Among 10 single layers, the search looks for a minimum direct gap of 3.1 eV, within 0.1 eV. Each candidate receives its own calculation with HSE06+D3 in VASP. The following table gives the mean nearest-neighbour distance of each candidate from earlier calculations.

```
candidate   mean nearest-neighbour distance (Å)
InS                                       2.518
AsSe2                                     2.362
SnS2                                      2.559
MgCl2                                     2.501
V2Pd3S8                                   2.159
BiSe2                                     2.564
MgPSe3                                    2.296
CaCl2O4                                   1.681
SbSe2                                     2.489
Hf2TiSe4S2                                2.547
```

In earlier results for single layers, the minimum direct gap is mostly smaller when the mean nearest-neighbour distance is larger. The candidates are chosen with this in mind. A calculation for SnS2, the first candidate, gives a minimum direct gap of 2.8 eV. The result falls short of the target. The search moves to a smaller mean nearest-neighbour distance and takes InS (2.518 Å), which gives 2.7 eV. The step to InS goes the wrong way despite the rule of thumb. The mean nearest-neighbour distance guides the search only roughly. Since the value lies below the target, the search picks SbSe2, whose mean nearest-neighbour distance of 2.489 Å is smaller. It gives 2.3 eV. With SbSe2, the result drifts away from the target, so the rule based on the mean nearest-neighbour distance does not hold here. Since the value lies below the target, the search picks AsSe2, whose mean nearest-neighbour distance of 2.362 Å is smaller. It gives 2.8 eV. A straight line through the last two results puts the target at a mean nearest-neighbour distance of about 2.286 Å. Among the remaining candidates, MgPSe3 comes nearest (2.296 Å) and gives 3.1 eV. The crystal therefore fits the target, which ends the search.